Using VASP with PBE, we looked for the biaxial strain in its plane at which NbWSe4 (single layer) attains a mean nearest-neighbour distance of 2.5652 Å, accepting results within 0.0005 Å. Runs are available at 0, +0.5, +1 and +1.5 % and at no other settings.

At 0 %, the starting point, the result is 2.5625 Å. The value so far is too low. Since stretching a crystal usually moves its atoms apart, the next run moved to +0.5 %, which gave 2.5654 Å. That result lies within the tolerance, and no further runs were needed. The search took two runs in total. For exactly 2.5652 Å, interpolating between the runs gives a setting of about +0.466 %.